This workflow looks for the strain along [11-20] under uniaxial stress that brings the volume per atom of ZrTaN2 (P-6m2) to 11.26 Å³, allowing a deviation of 0.01 Å³, and answers the question with PBE calculations in the unnamed code. No runs can be made between the listed settings, which are -2.25, -1.5, -0.75 and 0 %.

Starting at 0 %, the workflow obtains 11.35 Å³. The latest result is too high. The next setting is taken from the side indicated by the fact that stretching a crystal usually gives it more volume, so the search proceeds to −1.5 %, where the value is 11.26 Å³. With this, the target of 11.26 Å³ is met within the tolerance, and no further runs are needed.